### A wanted lattice parameter c for TaNbSi2 (Pmm2): finding the right share of Si replaced by As

For TaNbSi2 (Pmm2), a lattice parameter c of 4.897 Å is wanted, with a tolerance of 0.020 Å. The share of Si replaced by As is changed from run to run, and the lattice parameter c is calculated each time with PBEsol in VASP. Calculations can be run only at the following settings: 0, 6.25, 12.5 and 25 %.

A value of 5.192 Å is found in the first run, which is made at 25 %. The search was started at an extreme setting, and the result came out too high. Only one direction is left open. With 12.5 %, the next run yields 5.030 Å. By a linear estimate through the last two points, about 2.2 % would be needed. The run is therefore made at 0 %, the nearest available setting, and gives 4.855 Å. The target is enclosed by the results at 0 % and 12.5 %. For this reason 6.25 %, between them, is tried next. It gives 4.935 Å. For the target of 4.897 Å, the two neighbouring settings 0 % and 6.25 % bracket the value, but each misses it by more than the tolerance. The closest result is therefore taken: 4.935 Å, obtained with 6.25 %. A linear estimate places the target at about 3.3 %.